This search looked for a crystal among 10 crystals of space group F-43m whose minimum direct gap came to 2.214 eV within 0.080 eV, calculating each candidate in turn with r2SCAN in VASP. Structural relaxation had been carried out earlier with a different method, PBEsol.

For all candidates, the mean atomic mass had been known in advance:

| candidate | mean atomic mass (u) |
|---|---|
| SrZrTiSnO6 | 44 |
| ZnIn4CdO8 | 55 |
| Si5GeN8 | 23 |
| BaNaHfBiO6 | 64 |
| BaSrZrTiO6 | 46 |
| ZnGa4CdO8 | 42 |
| ZnAl4CdO8 | 30 |
| KLaHfTiO6 | 50 |
| KSrHfBiO6 | 61 |
| BaSrTiPbO6 | 58 |

Earlier results for crystals of space group F-43m had shown that those with a higher mean atomic mass mostly had a smaller minimum direct gap. This guided the choice of candidates.

1. The first candidate, ZnAl4CdO8, gave a minimum direct gap of 3.901 eV.
2. A result that high called for a higher mean atomic mass. The next candidate, BaSrTiPbO6, with a mean atomic mass of 58 u, gave 2.162 eV.

After two runs, BaSrTiPbO6 was found to meet the target of 2.214 eV, with 2.162 eV.